### Strain along [001] under uniaxial stress and the uniaxial stress of CoCu2Ag (Pmm2)

At which strain along [001] under uniaxial stress does the uniaxial stress of CoCu2Ag (Pmm2) reach -1.85 GPa, within 0.20 GPa? Calculations with PET-OMat-S in UPET 0.3.1 answer this. The available settings are -1.6, -0.8, +0.8 and +1.6 %. No others can be used.

First, a run at +1.6 %. It gives 1.48 GPa.

The value so far is too high. It is known that more stretching needs more tensile stress. The next run therefore used -0.8 % and gave -0.88 GPa.

The last two runs suggest, on a straight line, about -1.79 %. So the next run is at -1.6 %, the nearest setting. It gives -1.72 GPa.

This meets the target of -1.85 GPa within the tolerance. The search ends after three runs.